The goal is to find the biaxial strain in the (001) plane that gives Ge5Te4S (Cm) a volume per atom of 27.202 Å³, within 0.060 Å³. Calculations with r2SCAN in GPAW are used for this. Results can be computed for -1.2, 0, +1.2 and +2.4 %, but not for any other setting.

At -1.2 %, the first run gives 26.045 Å³.

So far the result is too low. Since stretching a crystal usually gives it more volume, the next setting should be 0 %. The run with 0 % gives 26.419 Å³.

The last two runs define a straight line. This line reaches the target at roughly +2.5 %. The run at the nearest setting, +2.4 %, gives 27.193 Å³.

This value is close enough to 27.202 Å³. No further runs are needed.